Determination of the biaxial strain in the (010) plane at which Ge5C7 (Cm) attains a target mean nearest-neighbour distance

Calculations with PBEsol in the unnamed plane-wave code were used to establish the biaxial strain in the (010) plane at which Ge5C7 (Cm) attained a mean nearest-neighbour distance of 1.754 Å, with a tolerance of 0.001 Å. The grid of settings comprised -2.25, -1.5, -0.75 and 0 % only.

A first calculation was made at 0 % and gave 1.758 Å.

The run so far had given a value that was too high. The next setting, -1.5 %, was taken on the side indicated because stretching a crystal usually moves its atoms apart. It yielded 1.749 Å.

The straight line through the previous two runs crossed the target at about -0.67 %. At -0.75 %, the setting nearest to this, the value was 1.754 Å.

The value was within the tolerance, and the search was complete after three runs.